This section determines the biaxial strain in the (100) plane for which MgZnSe2 (Cm) has a density of 4.189 g/cm³, with a tolerance of 0.007 g/cm³. The calculations were done with UPET at the PET-MAD-S 1.6 level. Calculations are available only at the following settings: -1.6, -0.8, 0, +0.8 and +1.6 %.

A first calculation at -0.8 % yields 4.228 g/cm³.

So far the value is too high. It is known that stretching a crystal usually lowers its density. The next setting is therefore 0 %, which gives 4.191 g/cm³. The target is reached at 0 % (4.191 g/cm³), after two runs.